Search among crystals of three elements for a target minimum direct gap

Which of 13 crystals of three elements has a minimum direct gap of 5.533 eV, within 0.200 eV? Candidates are calculated one after another with PBE0@PBE in GPAW. Structures relaxed beforehand with PBEsol were used.

Known values of the mean atomic mass for all candidates are as follows.

```
candidate  structure  mean atomic mass (u)
Pb2OF2      P4_2/nmc                    94
MgGa2O4         Imma                    33
MgGeO3           R32                    29
Cs3NbO8        I-42m                    52
CdSO4         Pmn2_1                    35
MgZn4S5          I-4                    45
ZnGeN2        Pna2_1                    42
Si2CN4          Aea2                    18
MgTa2O6     P4_2/mnm                    54
BaLiAs         P-6m2                    73
LiGaS2          P3m1                    35
Ba2AgSb      Heusler                   126
BaHfTe3         Pnma                   140
```

Earlier results for crystals of three elements show that those with a higher mean atomic mass mostly have a smaller minimum direct gap. This is used to guide the choice of candidates. For BaHfTe3, the first candidate, the minimum direct gap comes out as 1.499 eV. Too low. A lower mean atomic mass is chosen next, that of Cs3NbO8 (52 u), which yields 6.080 eV. A linear estimate from the last two results places the target near a mean atomic mass of 63 u. The closest remaining candidate, MgTa2O6 at 54 u, yields 5.501 eV. The search among the crystals ends here, since this one fulfils the condition.